The task is to bring the mean nearest-neighbour distance of Li2Te (antifluorite) to 2.97 Å, within 0.02 Å, by changing the share of Li replaced by Na. Each run is a PBEsol calculation in Quantum ESPRESSO. Only a fixed set of settings can be used. These are 0, 25, 62.5, 75 and 100 %.

The first setting is 75 %. It gives 3.07 Å. This lies above the target. A second run at 100 % shows the direction. It gives 3.14 Å. A straight line through the last two runs reaches the target at about 39 %. The nearest available setting is 25 %. It gives 2.90 Å. The linear estimate from the last two runs is about 47 %. The closest setting we can use is 62.5 %. There the result is 3.01 Å. There is no setting between 25 % and 62.5 %. The target, 2.97 Å, falls between their results, but neither is close enough. The best we can do is 62.5 %, which gives 3.01 Å. If the value changed linearly between the two, it would reach the target at about 49 %.